### Reaching a set minimum direct gap in BaHfGa2O6 (I-42m) by adjusting the pressure

Which pressure brings the minimum direct gap of BaHfGa2O6 (I-42m) to 4.302 eV, give or take 0.020 eV? The answer comes from HSE06@PBE calculations in GPAW. These calculations start from structures that had already been relaxed with PBEsol. No values are stored for settings other than 0, 1.5, 3, 4.5 and 6 GPa.

A first calculation at 3 GPa yields 4.514 eV.

Too high so far. A single point cannot tell which way the value moves, so another run is made at 0 GPa, giving 4.297 eV.

With the target of 4.302 eV met within the tolerance, the search ends.